The question was which of 11 crystals of space group Pmm2 has a mean nearest-neighbour distance of 1.83 Å, within 0.03 Å. We calculated the mean nearest-neighbour distance for one candidate at a time with MS2 in VASP. The candidates and their already known mean atomic masses were as follows.

```
candidate   mean atomic mass (u)
GaInSbN                    80.08
Ti2W2Si3Ge                 77.54
MgCdTeSe                   85.82
ZrSiC2                     35.83
ScHf2Nb                   123.71
SiGe7                      67.06
AlGaSbN                    58.12
MgMnTeSe                   71.45
AlGaSbP                    62.36
AlGaSbAs                   73.35
TaSiC2                     58.26
```

The choice followed earlier results for crystals of space group Pmm2, in which a higher mean atomic mass was mostly accompanied by a larger mean nearest-neighbour distance.

A first calculation for AlGaSbN gave 2.14 Å. Too high. The next candidate, ZrSiC2, had a lower mean atomic mass of 35.83 u and came out at 1.85 Å. So this was the crystal in question, found after two runs.